You want to know what strain along [0001] under uniaxial stress brings the uniaxial stress of Ge3Sn (P6_3mc) to 3.467 GPa, give or take 0.400 GPa. I find out with LDA in VASP. Keep in mind that the setup allows -3, -1.5, +1.5 and +3 % and nothing else.

The first run, at +1.5 %, gives 1.776 GPa. So far the value comes out too low. I choose +3 % next because more stretching needs more tensile stress, and it gives 3.414 GPa. This meets the target 3.467 GPa within the tolerance, so no further runs are needed.